### Locating a crystal of specified minimum direct gap among crystals of space group R3m that contain nitrogen

Candidates are drawn from 10 crystals of space group R3m that contain nitrogen, and for each in turn the minimum direct gap is calculated with rSCAN in VASP. The aim is a value of 1.379 eV, within 0.080 eV. The geometries were taken from an earlier relaxation with PBE. Each candidate's mean atomic mass, known beforehand, is given in the table below.

| candidate | mean atomic mass (u) |
|---|---|
| Si4GePbN8 | 36.02 |
| YSc2In2N5 | 47.85 |
| B2PN | 16.65 |
| Al2In2BN5 | 36.44 |
| Si4GeSnN8 | 29.70 |
| GaAlN2 | 31.18 |
| AlBN2 | 16.45 |
| ScBN2 | 20.95 |
| Sc2Al2BN5 | 22.47 |
| InBN2 | 38.41 |

Within crystals of space group R3m that contain nitrogen, earlier work shows that a smaller minimum direct gap is mostly found together with a higher mean atomic mass, and candidates are chosen accordingly.

The first calculation, for Al2In2BN5, yields 0.654 eV. With the result below the target, Si4GeSnN8 follows, having a mean atomic mass of 29.70 u, which is lower. Its result is 2.705 eV. Drawing a straight line through the two latest results gives a mean atomic mass of roughly 34.06 u. Si4GePbN8, with 36.02 u, is nearest among those remaining and returns 1.419 eV. That result is within the tolerance, and this crystal is therefore the one sought.